This section looks for one among 13 films with (010) faces with a density of states near the Fermi level of 0.73 states/eV per atom, within 0.02 states/eV per atom. Candidates are calculated one at a time with r2SCAN in VASP. The following table collects known values. It lists the mean nearest-neighbour distance of each candidate, as found in earlier calculations.

| candidate | crystal structure | film | mean nearest-neighbour distance (Å) |
|---|---|---|---|
| HfTi2CN2(010) | Immm | 6.6 Å | 2.131 |
| Si2GeSnC2(010) | Cm | 5.1 Å | 1.977 |
| NbW3(010) | Cmmm | 6.8 Å | 2.727 |
| TaWMo3(010) | Cm | 8.9 Å | 2.665 |
| Ti2Ni2SiGe(010) | P2_1/m | 7.3 Å | 2.362 |
| Ta2NbCN2(010) | Amm2 | 4.6 Å | 2.001 |
| HfTi4N5(010) | Immm | 6.4 Å | 2.085 |
| Nb2CrCN2(010) | Imm2 | 8.6 Å | 2.079 |
| ZrMo2N3(010) | Cmc2_1 | 15.0 Å | 2.154 |
| Zr2Hf3N5(010) | Immm | 4.5 Å | 2.212 |
| HfWO4(010) | Cmmm | 13.9 Å | 1.995 |
| GaNiIrBi(010) | Pmn2_1 | 10.5 Å | 2.491 |
| Ca3Au(010) | Pnma | 9.7 Å | 3.007 |

The choice is guided by earlier results. For films with (010) faces, those with a larger mean nearest-neighbour distance mostly show a higher density of states near the Fermi level.

The search begins with HfTi2CN2(010), which gives 0.29 states/eV per atom.

Since this is too low, NbW3(010) is chosen next. Its mean nearest-neighbour distance, 2.727 Å, is larger. It gives 0.95 states/eV per atom.

On a straight line through the last two points, the target lies at a mean nearest-neighbour distance of about 2.528 Å. GaNiIrBi(010), with 2.491 Å, is nearest among those left. Its result is 0.60 states/eV per atom.

A straight line through the last two results puts the target at a mean nearest-neighbour distance of about 2.579 Å. Of the candidates left, TaWMo3(010) comes nearest, at 2.665 Å. It gives 0.72 states/eV per atom.

That matches the target. No further crystal needs to be checked.